The aim is to find the biaxial strain in the (0001) plane at which Al3In2As5 (R3m) has a volume per atom of 23.73 Å³ to within 0.05 Å³, using GFN1-xTB in tblite. Only 0, +1, +2 and +3 % can be used as settings for the runs.

The first run, at +1 %, gives 23.89 Å³.

Stretching a crystal usually gives it more volume, as is well established. With the value too high, the search moves to 0 % and obtains 23.63 Å³. 23.73 Å³ falls between the results for 0 % and +1 %, two adjacent settings, but neither result is within the tolerance, so no setting qualifies. The best is 0 %, with 23.63 Å³. A straight line between them meets the target at roughly +0.4 %.